# Share of W replaced by Re needed for a chosen lattice parameter b in W3MoTe8 (Pm)

We looked for the share of W replaced by Re at which the lattice parameter b of W3MoTe8 (Pm) comes to 3.4497 Å, allowing a tolerance of 0.0040 Å. Each run used PBE+D3(BJ) in VASP. Bear in mind that we can only look at 0, 33.3, 66.7 and 100 %, since those are the settings for which runs can be done here.

The search begins at 100 %, which gives 3.4055 Å. The first run sat at one end of the available settings and its value came out too low. That leaves only the settings on one side, so the next run uses 66.7 %, which gives 3.4179 Å. The change went the right way but too little. Pushing on to 33.3 % gives 3.4504 Å. That is close enough to the target of 3.4497 Å, and the search ends.